This example shows how to search 15 crystals that contain antimony for a density of 6.40 g/cm³, to within 0.10 g/cm³, by calculating the density of one candidate at a time with r2SCAN+rVV10 in the unnamed plane-wave code. The following table gives the mean atomic mass of each candidate. These values are already known.

```
candidate    structure  mean atomic mass (u)
InAlSb2       P6_3/mmc                    96
Be2Sb3P             Cm                    69
PdSb2N4         I4/mmm                    58
GeSb2Te4          P2/m                   118
GeSb2Te4          I422                   118
Lu3SbAs4         Pm-3m                   118
InSbH6            Amm2                    30
ZrSi2Sb4          I422                    91
Ge2Sb2Te5        P-3m1                   114
TlSbO2        I4_1/amd                    90
KSi2Sb3          P-3m1                    77
SbAsSe4         P4/mmm                    85
GaSb       zinc blende                    96
Sb2Te3     tetradymite                   125
BeGeSb2         Pmn2_1                    81
```

A helpful pattern from earlier results on crystals that contain antimony is that a higher mean atomic mass usually comes with a higher density. We follow it when choosing.

First, SbAsSe4: the calculation gives 5.71 g/cm³. That falls short of the target, so we choose a candidate with a higher mean atomic mass, namely GaSb at 96 u. The calculation gives 5.59 g/cm³. The result for GaSb has moved away from the target, against the rule of thumb, so mean atomic mass is not all that counts. We carry on with the search. We are below the target, so we go to Ge2Sb2Te5, whose mean atomic mass is higher at 114 u. This gives 6.27 g/cm³. Since the value is too low, we look for a higher mean atomic mass. GeSb2Te4 (P2/m) has 118 u, and its result is 6.31 g/cm³. The result is near enough to 6.40 g/cm³, and this crystal is the one we wanted.